Using PBE in the unnamed code, we determine at which thickness of a film with (11-20) faces the mean nearest-neighbour distance of Zn2Cd2Te3Se (R3m) comes to 2.6353 Å, within 0.0008 Å. Keep in mind that runs exist only for 4.4, 6.7, 8.9 and 11.1 Å, so the answer must be one of these settings.

The first run, at 11.1 Å, gives 2.6465 Å. The search began at one boundary of the settings, where the value proved too high. Moving to the only side left, it tries 8.9 Å and finds 2.6375 Å.

The direction was right but the step too short. A run further on, at 6.7 Å, gives 2.6355 Å. Since this lies within the tolerance, the search is finished.

The complete set of runs described here is given in the table that follows, in chronological order.

```
thickness (Å)  mean nearest-neighbour distance (Å)
11.1                                        2.6465
8.9                                         2.6375
6.7                                         2.6355
```